Calculations with PBEsol in VASP are used to find, among 15 crystals that contain sulfur, a crystal whose lattice thermal conductivity at 300 K equals 12.9 W/(m K) to within 0.5 W/(m K). Only one candidate is calculated at a time.

For each candidate, the transverse speed of sound has been obtained in earlier calculations. These values are collected in the table below.

| candidate | transverse speed of sound (km/s) |
|---|---|
| Na8Se3S (Pm-3m) | 2.53 |
| MgZn2Se2S (I-4m2) | 2.33 |
| AgGaS2 (I-42d) | 2.14 |
| In2CdS4 (spinel) | 2.17 |
| Cd3Te2S (I-4m2) | 1.62 |
| RbYS2 (R-3m) | 2.77 |
| Zn2TeS (P3m1) | 2.29 |
| Li2S (antifluorite) | 4.47 |
| Hg4TeS3 (P-43m) | 1.34 |
| CuSbS2 (P3m1) | 2.43 |
| Rb2S (antifluorite) | 1.64 |
| MgS (rock salt) | 4.52 |
| Cd3SeS2 (I-4m2) | 1.80 |
| ZnGa2S4 (I-4) | 2.81 |
| Mg3ZnS4 (P-43m) | 2.87 |

Among crystals that contain sulfur, earlier results indicate that the lattice thermal conductivity at 300 K is mostly higher where the transverse speed of sound is higher. This trend was used in selecting candidates.

A first calculation is performed for Na8Se3S and yields a lattice thermal conductivity at 300 K of 3.3 W/(m K). A crystal with a higher transverse speed of sound is required because the result lies below the target. Li2S, with a transverse speed of sound of 4.47 km/s, is calculated next and gives 13.2 W/(m K). As this value lies within the tolerance of the target, the search among the crystals was concluded with this candidate.